## A target volume per atom among crystals with the Heusler structure

One at a time, 11 crystals with the Heusler structure are calculated with PBE in VASP until one gives a volume per atom of 24.8 Å³ within 0.4 Å³.

For every candidate, mean atomic mass is known in advance:

| candidate | mean atomic mass (u) |
|---|---|
| NbWMo2 | 117.2 |
| CdCo2Hg | 107.7 |
| VCo2Pb | 94.0 |
| Lu2CdHg | 165.7 |
| Li2MgHg | 59.7 |
| Ba2NdIn | 133.4 |
| CaInAu2 | 137.2 |
| NbMnRu2 | 87.5 |
| MnCo2Si | 50.2 |
| Li2ZnAl | 26.6 |
| AgAuPb2 | 179.8 |

Guided by earlier results for crystals with the Heusler structure, in which a higher mean atomic mass mostly accompanies a larger volume per atom, the search picks candidates accordingly.

Starting with Li2ZnAl yields 15.0 Å³.

A higher mean atomic mass is needed, and NbMnRu2 (87.5 u) is calculated next, returning 14.8 Å³.

With NbMnRu2, the rule of thumb based on mean atomic mass fails, and the result moves away from the target. The search continues. Since the value is too low, CaInAu2 is tried next, having a higher mean atomic mass of 137.2 u. It yields 22.0 Å³.

Following a straight line through the last two results points to a mean atomic mass of roughly 156.5 u. The nearest candidate, Lu2CdHg with 165.7 u, gives 24.6 Å³.

Matching the target of 24.8 Å³, this crystal is the one sought, found after four runs.